We want the biaxial strain in the (100) plane that brings the density of ZnAg2O2 (P2_1/c) to 6.967 g/cm³, give or take 0.001 g/cm³. Calculations with PBE, run in VASP 6.6.1, are used to find it. Runs can only be done at -2, -1, 0, +1 and +2 %. Nothing in between is available.

First run at +1 %: 6.873 g/cm³.
Because stretching a crystal usually lowers its density, and the current value is too low, 0 % is the setting to try next. It gives 6.918 g/cm³.
By a linear estimate the target sits at about -1.1 %, so the next run is at the nearest available setting, -1 %. Result: 6.967 g/cm³.
That is near enough to 6.967 g/cm³. Search finished after three runs.

Summary of the runs, in chronological order:

```
strain (%),density (g/cm³)
1,6.873
0,6.918
-1,6.967
```